Which of 13 crystals that contain strontium has a mean nearest-neighbour distance of 2.780 Å, within 0.030 Å? We calculate the mean nearest-neighbour distance for one candidate at a time with PBE in the unnamed code.

The mean atomic mass of each candidate is already known and appears in the table below.

| candidate | structure | mean atomic mass (u) |
|---|---|---|
| Sr4In2PN | Amm2 | 78 |
| Sr3MgSi8 | R32 | 43 |
| SrZrO3 | R3m | 45 |
| Sr6SeCN2 | P4/mmm | 64 |
| SrMn2O4 | I4_1/a | 37 |
| Sr2ZrSnO6 | P4/mbm | 48 |
| Sr2ZrSnO6 | P4mm | 48 |
| Sr2TiRuO6 | I4/m | 42 |
| Sr3Sn2O7 | I4/mmm | 51 |
| SrSc4PbO8 | Amm2 | 43 |
| SrCeO3 | P3m1 | 55 |
| BaSrGe2O6 | P4/mmm | 47 |
| SrCaSn | Pnma | 82 |

Among crystals that contain strontium, a higher mean atomic mass mostly goes with a larger mean nearest-neighbour distance, according to earlier results. The search uses this to choose among the candidates.

The search begins with SrCeO3. Its mean nearest-neighbour distance comes out at 2.307 Å.

Since the value is too low, the next choice is SrCaSn, with a higher mean atomic mass of 82 u. The calculation returns 3.302 Å.

A straight line through the last two results puts the target at a mean atomic mass of about 68 u. Of the remaining candidates, Sr6SeCN2 comes nearest (64 u) and gives 2.721 Å.

The result lies below the target. We move to a higher mean atomic mass and take Sr4In2PN (78 u), which yields 2.859 Å.

This concludes the search with no crystal found. The data collected so far, together with the rule that steers the search, require mean atomic mass between 64 u and 78 u for a crystal at 2.780 Å. None of the remaining candidates meets this condition. The closest case is that of Sr6SeCN2, at 2.721 Å, and the search stops after four runs.